At which biaxial strain in the (001) plane does the volume per atom of RbI (CsCl type) come to 42.66 Å³, within 0.10 Å³? I used r2SCAN calculations in GPAW to find out. Calculations are possible at -2, -1, 0, +1 and +2 % only, and at no other setting.

At 0 %, the first run gives 43.39 Å³. The current value is too high. From physics, stretching a crystal usually gives it more volume. The next setting is therefore −2 %, and there the value is 41.99 Å³. Taking the last two runs and joining them by a straight line gives about −1.0 % for the target. Running −1 %, the closest available, gives 42.68 Å³. With this result the search is finished, after three runs in total.